The target was a volume per atom of 30.232 Å³, within 0.600 Å³, for In2PCl (P-6m2), to be reached by choosing the pressure. The calculations were done with rev-vdW-DF2 in VASP. Runs were possible only at 0, 2, 4, 6 and 8 GPa.

The first run, at 8 GPa, gave 21.145 Å³.

The value so far was too low. Since pressure lowers the volume per atom, the next run used 6 GPa, which gave 25.461 Å³.

A linear estimate from the last two runs put the target at about 3.8 GPa, so the next run was at 4 GPa, the closest setting available. It gave 28.302 Å³.

The straight line through the two latest points met the target at about 2.6 GPa. At 2 GPa, the nearest available setting, the result was 30.212 Å³.

This met the target within the tolerance. In all, four runs were made.